## The biaxial strain in the (001) plane needed for a given density of Ca2Cr2O5 (Pbam)

This section finds the biaxial strain in the (001) plane at which the density of Ca2Cr2O5 (Pbam) comes to 3.931 g/cm³, within 0.009 g/cm³, using calculations with PET-OMat-S in UPET 0.3.1. Calculations are available only at -2, -1, 0, +1 and +2 %.

The calculation at −2 %, the first in the series, gives 4.073 g/cm³. So far the value is too high. It is known that stretching a crystal usually lowers its density, and this points to −1 % as the next setting. The calculation there gives 4.022 g/cm³. A linear estimate from the two latest runs gives about +0.8 %. Running at +1 %, the closest available setting, yields 3.929 g/cm³. This meets the target of 3.931 g/cm³ within the tolerance, which ends the search.